The Fermi velocity of crystals that contain zirconium: a search for a target value

Our question: which of 11 crystals that contain zirconium has a Fermi velocity of 8.295 ×10⁵ m/s, within 0.300 ×10⁵ m/s? We calculate the Fermi velocity for one candidate at a time, with MS0 in VASP 6.6.1. From earlier calculations, we have the following values of mean nearest-neighbour distance.

| candidate | structure | mean nearest-neighbour distance (Å) |
|---|---|---|
| SrZrPI | R3m | 2.85 |
| ZrS | zinc blende | 2.49 |
| LaZrN2 | R-3m | 2.37 |
| ZrS | NiAs type | 2.64 |
| BaZrPI | R3m | 2.88 |
| YZrN2 | R-3m | 2.33 |
| LuZrN2 | R-3m | 2.31 |
| ZrPbPI | R3m | 2.80 |
| ZrO | rock salt | 2.29 |
| CaZrPI | R3m | 2.80 |
| ZrS | P4/nmm | 2.62 |

Among crystals that contain zirconium, a larger mean nearest-neighbour distance mostly goes with a lower Fermi velocity. This guides our choice.

Our first calculation is for SrZrPI. It gives 1.612 ×10⁵ m/s.

With the result below the target, the search moved to LuZrN2, whose mean nearest-neighbour distance is smaller at 2.31 Å, and obtained 8.463 ×10⁵ m/s.

That is our crystal. In total we made two runs.